At which biaxial strain in the (0001) plane does the mean nearest-neighbour distance of HfSn3Se6S2 (P3m1) come to 2.667 Å, within 0.001 Å? Calculations with PBE+D3(BJ) in GPAW 26.7.0 are used to answer this. Calculations are available only at the following settings: -0.8, 0, +0.8 and +1.6 %.

The first setting tried is −0.8 %, and the value there is 2.659 Å. It is known that stretching a crystal usually moves its atoms apart. With the current value too low, the next run therefore uses +0.8 % and returns 2.674 Å. A linear estimate based on the last two runs gives about +0.05 %. Taking the nearest available setting, 0 %, the result is 2.666 Å. As this falls within the tolerance, the search is complete.